Using PBE in the unnamed plane-wave code, we look for the biaxial strain in the (001) plane that brings the mean nearest-neighbour distance of Ti3Co2Ni2Si5 (Pmm2) to 2.378 Å, within 0.001 Å. The runs are restricted to 0, +1, +2 and +3 %. No other settings can be used.

The search begins with a run at 0 %, giving 2.372 Å. So far the result is too low, and we know that stretching a crystal usually moves its atoms apart. That points to +2 % as the next setting. It gives 2.383 Å. A linear estimate from the last two runs gives about +1.1 %. The nearest setting we can use is +1 %, and it yields 2.378 Å. That is close enough to the target of 2.378 Å, and the search stops after three runs.